We sought, among 13 films that contain selenium, a crystal with an ionisation energy of 5.99 eV to within 0.05 eV. Candidates were calculated one after another with PBE using VASP 6.6.1.

Earlier calculations provide the mean nearest-neighbour distance for all candidates, as summarised below.

\begin{tabular}{lrrr}
\hline
candidate & crystal structure & film & mean nearest-neighbour distance (Å) \\
\hline
In4SeS5(100) & C2 & 19.5 Å & 2.58 \\
ZnSe(110) & zinc blende & 10.1 Å & 2.44 \\
Hg5Te3Se2(100) & Imm2 & 6.9 Å & 2.73 \\
BeCd2Se2S(010) & Imm2 & 12.3 Å & 2.35 \\
Zn3CdHg2Se6(010) & Cm & 19.0 Å & 2.52 \\
Zn2SeS(11-20) & R3m & 4.0 Å & 2.31 \\
Zn4CdSeS4(11-20) & R3m & 3.9 Å & 2.30 \\
BaSeS(010) & Cc & 4.9 Å & 2.52 \\
Zn5TeSe2S2(100) & I-4m2 & 6.1 Å & 2.40 \\
GeSn2Te2Se(11-20) & P3m1 & 6.5 Å & 2.74 \\
Sn2Pb3SeS4(11-20) & R3m & 4.2 Å & 2.69 \\
InCuSeS(010) & Cc & 8.1 Å & 2.36 \\
SnPb4Te4Se(100) & Imm2 & 9.1 Å & 3.00 \\
\hline
\end{tabular}

For films that contain selenium, earlier results indicate that the ionisation energy is mostly lower where the mean nearest-neighbour distance is larger. The search made use of this relation.

The first candidate, Zn5TeSe2S2(100), gives an ionisation energy of 5.20 eV. As the result falls short of the target, we turned to a crystal with a smaller mean nearest-neighbour distance, namely Zn4CdSeS4(11-20) (2.30 Å), which yields 6.11 eV. Fitting a straight line to the last two points, the target corresponds to a mean nearest-neighbour distance near 2.31 Å. Zn2SeS(11-20), at 2.31 Å, is the nearest candidate left and yields 5.98 eV. The result lies within the tolerance, and this crystal is therefore the one sought.